Here it is shown how the pressure can be found at which the lattice parameter a of Zr4In2BO (P-3m1) equals 3.3910 Å to within 0.0040 Å. Each run is a calculation with PBEsol in the unnamed code. For this question, the settings at which runs can be carried out are 0, 2, 4, 6 and 8 GPa, and no others.

The search is started at 4 GPa, where 3.3548 Å is obtained. A value that is too low has been obtained. As pressure usually shortens the lattice parameters, the next run is made at 2 GPa. This run yields 3.3729 Å. The next setting is found with a straight line through the last two runs, which meets the target at about 0.0 GPa. At 0 GPa, the nearest setting available, a value of 3.3921 Å is obtained. The target is therefore met within the tolerance, and the search ends here after three runs.

A complete list of the runs, in the order in which they were made, is given below.

| pressure (GPa) | a (Å) |
|---|---|
| 4 | 3.3548 |
| 2 | 3.3729 |
| 0 | 3.3921 |